The aim is to find the share of Ag replaced by Pd that brings the lattice parameter a of Ag (fcc) to 3.9628 Å, to within 0.0080 Å. Calculations use LDA in Quantum ESPRESSO. Only the settings 0, 25, 50, 75 and 100 % are available for runs.

A first run at 100 % returns 3.8435 Å. Since the opening run used a limiting setting and its value was too low, only one side is left to try. Running 50 % next gives 3.9182 Å. Linearly, the last two runs point to about 20 %. Running at 25 %, the nearest available, yields 3.9589 Å. The target of 3.9628 Å is thus met within the tolerance after three runs.